The goal is the shear strain between [100] and [001] at which GeO2 (rutile) has a maximum zone-centre phonon frequency without LO shift of 978.1 cm⁻¹, to within 0.4 cm⁻¹. Each run uses rigid-ion Morse in LAMMPS. Only 0, +2.25, +4.5 and +6.75 % are open to calculation.

A first calculation at 0 % gives 974.5 cm⁻¹.

The value from the first run is too low. That run used an extreme setting, so every remaining setting lies on one side. We try +4.5 % next and get 978.3 cm⁻¹. This meets the target, 978.1 cm⁻¹, within the tolerance. The search took two runs.